### How to search sheets that contain niobium for a target work function

Which of these 11 sheets that contain niobium has a work function of 5.77 eV, to within 0.04 eV? To find out, we calculate the work function for one candidate at a time, using rev-vdW-DF2 in VASP.

The following table gives one value per candidate: its mean nearest-neighbour distance, as found in earlier calculations.

| candidate | form | mean nearest-neighbour distance (Å) |
|---|---|---|
| NbSbSe4 | 2 layers | 2.601 |
| NbW3Se4S4 | single layer | 2.461 |
| ZrNbTe2S2 | 2 layers | 2.610 |
| Nb2PdS6 | single layer | 2.408 |
| NbWS4 | single layer | 2.427 |
| NbCrSe2S2 | single layer | 2.428 |
| NbBiCl | 2 layers | 2.708 |
| NbSe2 | 4 layers | 2.607 |
| NbMoSe4 | single layer | 2.560 |
| NbS2 | single layer | 2.477 |
| NbWTe4 | single layer | 2.749 |

Earlier results for sheets that contain niobium show that those with a larger mean nearest-neighbour distance mostly have a smaller work function. We can use this to guide our choice among the candidates.

The first candidate is NbWTe4. Its work function comes out as 5.15 eV.

Too low, so next comes NbSe2 with a smaller mean nearest-neighbour distance of 2.607 Å, giving 5.80 eV.

That is within the tolerance, which means we have found the crystal we wanted.